## Searching crystals of space group C2/m for the desired Young's modulus

This section follows a search through 13 crystals of space group C2/m for a Young's modulus of 68.55 GPa, with a tolerance of 10.00 GPa, where each candidate was calculated in turn with PET-OMat-S in UPET. For each candidate, the mean nearest-neighbour distance is already known from previous calculations and is shown below.

| candidate | mean nearest-neighbour distance (Å) |
|---|---|
| YAlIn2N4 | 2.228 |
| MnFe3 | 2.478 |
| Co2Cu | 2.451 |
| Zr2Hf3C5 | 2.327 |
| Al5Ni | 2.661 |
| Ga2Ni3Sn2 | 2.473 |
| Fe3Co2 | 2.449 |
| AlGaSe3 | 2.466 |
| Sr2CaMgCu4Sb4 | 2.791 |
| NiPd | 2.540 |
| Zr2HfVN4 | 2.211 |
| Fe4Ni | 2.459 |
| Mn2PtIr | 2.579 |

Among crystals of space group C2/m, a larger mean nearest-neighbour distance has mostly gone along with a lower Young's modulus in earlier results, which served as a guide in this search.

The search begins with Co2Cu, which gives a Young's modulus of 199.01 GPa.

Since the result lies above the target, the next candidate has a larger mean nearest-neighbour distance. It is Al5Ni, at 2.661 Å, and it gives 96.00 GPa.

To bring the value down, the search moves to a larger mean nearest-neighbour distance and takes Sr2CaMgCu4Sb4 (2.791 Å), which gives 62.01 GPa.

The search closes with Sr2CaMgCu4Sb4, whose value of 62.01 GPa meets the target of 68.55 GPa, after three runs.